The aim here is to find the biaxial strain in the (100) plane at which MnCoNiPd (Pmmm) attains a density of 9.240 g/cm³, to within 0.010 g/cm³. The density is computed with PBE in the unnamed plane-wave code. It should be kept in mind that the calculations were restricted to -3, -2, -1 and 0 %.

The first run, at 0 %, gives 9.117 g/cm³. The current value is too low, and the physics offers a clear guide here: stretching a crystal usually lowers its density. Following this, the search turns to −1 %, where the value is 9.178 g/cm³. A linear estimate from the last two results places the target near −2.0 %. We therefore run at −2 %, the closest available setting, and obtain 9.244 g/cm³. With the result now inside the tolerance, the search ends. It required three runs in all.